Adjusting pressure to reach a target lattice parameter b for Ti6Nb2Si7Ge (Pmmm)

Question: at which pressure does the lattice parameter b of Ti6Nb2Si7Ge (Pmmm) reach 4.3086 Å, within 0.0080 Å? Answered with r2SCAN calculations in VASP. Calculations can be done at 0, 2, 4 and 6 GPa only.

At 0 GPa the calculation gives 4.4123 Å. Current value: too high. It is known that pressure usually shortens the lattice parameters. This points to 2 GPa as the next setting, and it gives 4.3559 Å. Drawing a straight line through the last two results gives about 3.7 GPa. 4 GPa is the nearest setting and yields 4.3061 Å. This is within the tolerance, so the search ends.